### CoIr2 (CdI2 type): finding the biaxial strain in the (0001) plane that gives the wanted Fermi velocity

Our target is a Fermi velocity of 4.561 ×10⁵ m/s for CoIr2 (CdI2 type), within 0.020 ×10⁵ m/s. We vary the biaxial strain in the (0001) plane and calculate each setting with r2SCAN in VASP 6.6.1. All structures have already been relaxed with PBEsol, and we use them as they are. We restrict the search to 0, +1, +2 and +3 %, since the setup allows runs at these settings only.

The first run, at 0 %, gives 4.884 ×10⁵ m/s. At the outermost setting the first run gives a value that is too high. The remaining candidates all lie on one side, and the next run, with +1 %, gives 4.777 ×10⁵ m/s. Drawing a straight line through the last two results, we expect the target at about +3.0 %. The closest setting we can use is +3 %, which gives 4.565 ×10⁵ m/s. The result matches 4.561 ×10⁵ m/s within the tolerance, and the search stops after three runs.